### Finding the biaxial strain in the (0001) plane at which AgSbTeSe (P3m1) reaches a given minimum optical phonon frequency

Using PBE in CP2K, we search for the biaxial strain in the (0001) plane at which the minimum optical phonon frequency of AgSbTeSe (P3m1) lies within 0.60 cm⁻¹ of 48.68 cm⁻¹. The setting cannot be varied freely here, because results can be obtained at -2, -1, 0 and +2 % and at no other values.

The first run, at 0 %, gives 43.07 cm⁻¹. This is too low, and a single run does not tell us which way to go, so we make a second run at -1 %. It gives 47.01 cm⁻¹. The value moved the right way, though not far enough. A run further on, at -2 %, gives 50.14 cm⁻¹. The settings -2 % and -1 % are neighbours among those available, and the target of 48.68 cm⁻¹ lies between their results, yet neither result falls within the tolerance. The closer of the two is -2 %, with 50.14 cm⁻¹. A straight line drawn between the two results would reach the target at about -1.5 %.